Let's find which of 11 films with (10-10) faces that contain cobalt reaches a density of states near the Fermi level of 0.92 states/eV per atom, within 0.03 states/eV per atom. The density of states near the Fermi level of each candidate comes from PBE in VASP, one at a time.

From earlier calculations, we already know the mean nearest-neighbour distance of each candidate:

```
candidate           crystal structure                     film  mean nearest-neighbour distance (Å)
Al6Co2CuIr3(10-10)              P-3m1                    3.6 Å                                2.425
ZnCo(10-10)                 NiAs type                    6.8 Å                                2.453
Co2Pd(10-10)                 P6_3/mmc                   10.9 Å                                2.430
CoAuAs2(10-10)                  P-3m1                   13.3 Å                                2.439
Co4Ru(10-10)                        –  11 Å, Ru at the surface                                2.477
Co2NiSi6(10-10)                 P-3m1                    6.6 Å                                2.292
AlCo2Si2(10-10)                 P-3m1                   10.2 Å                                2.280
CoPt(10-10)                      R-3m                    3.9 Å                                2.488
FeCo4(10-10)                        –  11 Å, Fe at the surface                                2.460
Co(10-10)                         hcp                    6.5 Å                                2.431
CoNi2Si6(10-10)                 P-3m1                   13.2 Å                                2.302
```

For films with (10-10) faces that contain cobalt, the mean nearest-neighbour distance and the density of states near the Fermi level have mostly risen together in earlier results: a larger mean nearest-neighbour distance, a higher density of states near the Fermi level. That tells us where to look next. The first candidate is AlCo2Si2(10-10), which gives 0.51 states/eV per atom. The result is below the target, so we pick a crystal with a larger mean nearest-neighbour distance, namely Al6Co2CuIr3(10-10) at 2.425 Å, and get 0.57 states/eV per atom. Too low. We go to a larger mean nearest-neighbour distance and take CoPt(10-10), whose mean nearest-neighbour distance is 2.488 Å. That gives 1.40 states/eV per atom. The linear estimate says a mean nearest-neighbour distance of about 2.452 Å. The best match left is ZnCo(10-10), with 2.453 Å, and it comes out at 0.91 states/eV per atom. So this crystal is the match, and the search ends after four runs.